A crystal with the wanted formation energy among crystals of four elements

Which of the 12 crystals of four elements has a formation energy of -0.572 eV/atom, give or take 0.090 eV/atom? I checked one candidate at a time with PBEsol calculations in VASP. For guidance I had the mean atomic mass of all candidates already, as in this table.

| candidate | mean atomic mass (u) |
|---|---|
| In4SbAs2P (P3m1) | 95.2 |
| AlGa2SbN4 (Pm) | 43.0 |
| Al3Ga4InP8 (Pm) | 45.2 |
| Lu3GeN3O2 (Fmm2) | 74.6 |
| Li2CrGeS6 (R3) | 33.1 |
| Ga5BSb5As (Pmm2) | 86.9 |
| YGaRu3Bi (P-6m2) | 111.8 |
| Ti2NbVO8 (Immm) | 30.6 |
| Sc6AlGaN8 (C2) | 29.9 |
| Ca2ReWO6 (Fm-3m) | 54.6 |
| Co2Ir2Si3Ge (Pm) | 82.4 |
| ZnCd3Te3Se (R3m) | 108.0 |

Earlier results for crystals of four elements show that those with a higher mean atomic mass mostly have a higher formation energy as well, so I used that to guide the choice.

1. First up was Ca2ReWO6, with a result of -2.216 eV/atom.
2. To bring the value up, I chose YGaRu3Bi, with a higher mean atomic mass of 111.8 u, and it gave -0.018 eV/atom.
3. A straight line through the last two results puts the target at a mean atomic mass of about 97.4 u. Of the candidates left, In4SbAs2P comes nearest (95.2 u), and it gave -0.130 eV/atom.
4. The value was above the target. Going to a lower mean atomic mass meant Co2Ir2Si3Ge, at 82.4 u, which gave -0.600 eV/atom.

That matches the target of -0.572 eV/atom, so the search among the crystals ended here after four runs.